### Selecting a crystal by electron affinity among films that contain magnesium

We seek, among 8 films that contain magnesium, one whose electron affinity is 4.435 eV within 0.070 eV, calculating the electron affinity of one candidate at a time with PBE+D3 in VASP. The geometries used here come from a relaxation with PBE. The band gap of each candidate is known from earlier calculations:

| candidate | crystal structure | film | band gap (eV) |
|---|---|---|---|
| CaMgS2(10-10) | R-3m | 5.6 Å | 2.1 |
| MgZnO2(110) | P4/mmm | 8.6 Å | 1.2 |
| MgCdSe2(11-20) | P3m1 | 8.6 Å | 2.1 |
| Mg2SnO4(100) | Pbam | 10.4 Å | 1.7 |
| MgSiO3(10-11) | R-3 | 8.0 Å | 3.1 |
| MgGeN2(11-20) | P3m1 | 4.9 Å | 0.8 |
| Mg2ZnCdO4(010) | Amm2 | 12.0 Å | 1.0 |
| MgCdTe2(11-20) | R3m | 9.3 Å | 1.9 |

Earlier results for films that contain magnesium show that those with a larger band gap mostly have a smaller electron affinity. This guides the choice among the candidates. Run 1, MgCdTe2(11-20): 3.731 eV. Below the target, so the choice moves to a smaller band gap. MgZnO2(110) (1.2 eV) gives 3.417 eV. Result for MgZnO2(110): further from the target, against expectation from band gap. The search continues nonetheless. Since the last result is too low, the next candidate has a smaller band gap: MgGeN2(11-20), at 0.8 eV, giving 4.416 eV. This meets the target of 4.435 eV, so the search ends with this crystal.